Screening crystals of space group P-3m1 that contain nitrogen for maximum zone-centre phonon frequency without LO shift

The aim is a crystal among 12 crystals of space group P-3m1 that contain nitrogen whose maximum zone-centre phonon frequency without LO shift is 518 cm⁻¹, within 8 cm⁻¹. The maximum zone-centre phonon frequency without LO shift is obtained with PBE in VASP for one candidate after another. The following values of volume per atom come from earlier calculations on the candidates.

```
candidate  volume per atom (Å³)
TaAlN2                      9.8
CaMg2N2                    13.4
TaNbN2                     10.7
YGa2N3                     11.4
Ga2InN3                    10.8
Ti2NbN3                    10.0
ScGaInN3                   11.4
Sc2AlN3                    10.5
Mg2CdN2                    13.0
Mg2ZnN2                    11.6
RuMoN2                     10.0
Mg2PbN2                    14.9
```

Among crystals of space group P-3m1 that contain nitrogen, a larger volume per atom has mostly gone with a lower maximum zone-centre phonon frequency without LO shift in earlier results. The search uses this to pick the next candidate. The first candidate is Mg2CdN2, with a maximum zone-centre phonon frequency without LO shift of 484 cm⁻¹. The target lies above this value, so Mg2ZnN2, at a smaller volume per atom of 11.6 Å³, is calculated next: 518 cm⁻¹. This is the crystal sought. The search took two runs.